Locating a desired value of mean nearest-neighbour distance among crystals of the Cu3Au type

The question is which of 9 crystals of the Cu3Au type has a mean nearest-neighbour distance of 2.69 Å, within 0.01 Å. The mean nearest-neighbour distance is calculated with MS-B86bl in VASP, one candidate at a time.

For all candidates, the mean atomic mass is known beforehand, as shown below.

```
candidate  mean atomic mass (u)
Fe3Pt                     90.65
TaFe3                     87.12
NbFe3                     65.11
VRu3                      88.54
VCo3                      56.94
Al3Pt                     69.01
VMn3                      53.94
TiIr3                    156.13
PtRu3                    124.57
```

For crystals of the Cu3Au type, earlier calculations indicate that the mean nearest-neighbour distance is mostly larger where the mean atomic mass is higher. The search made use of this.

The first candidate is VMn3, whose mean nearest-neighbour distance comes out as 2.51 Å.

The value being too low, the search turns to PtRu3, which has a higher mean atomic mass (124.57 u). Its calculated value is 2.69 Å.

This crystal is therefore the one that was sought, and the search ended there.